Here we search for the pressure that gives BaLiF3 (cubic perovskite) a minimum direct gap of 9.72 eV, with a tolerance of 0.01 eV, by running PBE0@PBE calculations in GPAW 26.7.0. Before these calculations, the crystal structures had been relaxed with a different method, PBEsol. Runs are available at 0, 2, 4, 6 and 8 GPa and at no other settings.

We start at 0 GPa and get 9.68 eV. The value from the first run, made at the end of the range, is too low. The remaining settings all lie on one side, so 4 GPa comes next. It yields 9.75 eV. A linear estimate from the last two runs points to about 2.3 GPa. The nearest setting available is 2 GPa, and there the result is 9.72 eV. That is within the tolerance, and no further runs are needed.